## Search among crystals of space group P4/mmm for a set band gap

There are 11 crystals of space group P4/mmm. We need one with a band gap of 1.39 eV within 0.10 eV. Each candidate is run separately with PBE in ABINIT. Structures were not relaxed in these runs. They had been relaxed earlier with LDA.

The table lists the known mean atomic mass of each candidate.

| candidate | mean atomic mass (u) |
|---|---|
| Zn2SeS | 60.4 |
| BaScO2F | 46.7 |
| CsPbIBr2 | 125.4 |
| Sr2NbAlO6 | 39.1 |
| NaTaSO2 | 53.6 |
| CsPbBr2Cl | 107.1 |
| Sr2HfSnO6 | 56.8 |
| Ta3Mo | 159.7 |
| LuAl2BiO6 | 53.4 |
| Cd2SeS | 84.0 |
| Sn2SeS | 87.1 |

Guide for the choice: among crystals of space group P4/mmm, a higher mean atomic mass has mostly come with a smaller band gap in earlier results. Start: LuAl2BiO6, with a band gap of 2.60 eV. Too high, so we look for a higher mean atomic mass. Sn2SeS has 87.1 u. It gives 0.00 eV. The last two results, on a straight line, point to a mean atomic mass of about 69.1 u. Zn2SeS (60.4 u) is nearest and gives 0.00 eV. Too low. We choose NaTaSO2, with a lower mean atomic mass of 53.6 u. It gives 1.45 eV. This is the crystal that was looked for. The search ends after four runs.